Target: a minimum direct gap of 2.916 eV ± 0.100 eV, sought among 14 crystals of space group Amm2. Each candidate is a separate PBE calculation in Quantum ESPRESSO 7.5.

Earlier calculations give the following values of volume per atom for the candidates:

\begin{tabular}{lr}
\hline
candidate & volume per atom (Å³) \\
\hline
ZrHf2GeO8 & 11.29 \\
BaSrZr2O6 & 14.78 \\
Al4AsP3 & 21.50 \\
La4Se3S2O2 & 25.90 \\
ZrTi3O8 & 12.63 \\
CsPbCl3 & 36.70 \\
AlGa3Sb2P2 & 25.08 \\
LiNbO3 & 12.73 \\
SrZrO3 & 14.61 \\
Ba3ZrTi2O9 & 13.93 \\
CaTi2PbSO5 & 15.10 \\
KTi2BiO6 & 12.77 \\
Zr2TiPb3O9 & 14.30 \\
AlGa3As2P2 & 22.21 \\
\hline
\end{tabular}

For crystals of space group Amm2, earlier results link a larger volume per atom to a smaller minimum direct gap in most cases, so candidates were chosen with this in mind.

The first candidate is Ba3ZrTi2O9, with a minimum direct gap of 2.669 eV. As the result falls short of the target, the next candidate has a smaller volume per atom. ZrTi3O8 (12.63 Å³) yields 3.056 eV. To bring the value down, a candidate with a larger volume per atom is needed. KTi2BiO6, whose volume per atom is 12.77 Å³, gives 3.010 eV. As this is close enough to the target of 2.916 eV, no further crystals were examined.